# Finding the biaxial strain in the (0001) plane that gives Sc2Ge2Te5 (P-3m1) a set volume per atom

The biaxial strain in the (0001) plane is sought at which the volume per atom of Sc2Ge2Te5 (P-3m1) comes to 28.2 Å³ (tolerance 0.1 Å³). Method: rev-vdW-DF2 in Quantum ESPRESSO. Runs are possible only at -1, 0, +1 and +2 %.

The first run, at 0 %, gives 28.5 Å³. So far the value is too high, and stretching a crystal usually gives it more volume. This points to -1 %, giving 28.2 Å³. This matches 28.2 Å³ within the tolerance. The search ends after two runs.